We used UPET with PET-OMat-S+D3(BJ) to work out which biaxial strain in the (0001) plane gave Cs2TiF6 (P-3m1) a volume per atom of 18.67 Å³, allowing 0.03 Å³ either way. Only the settings -1.5, -0.75, 0, +0.75 and +1.5 % are admissible for the calculations.

We started at +1.5 % and got 19.14 Å³.

Since stretching a crystal usually gives it more volume, and our value was too high, we went to +0.75 % next. It came out at 18.99 Å³.

The linear estimate from the last two runs put the target at about -0.85 %, so we went to -0.75 %, the nearest available setting. That gave 18.67 Å³.

That landed within the tolerance, which ended the search.

The table below lists every run described above, in the order they were made.

```
strain (%)  volume per atom (Å³)
1.5                        19.14
0.75                       18.99
-0.75                      18.67
```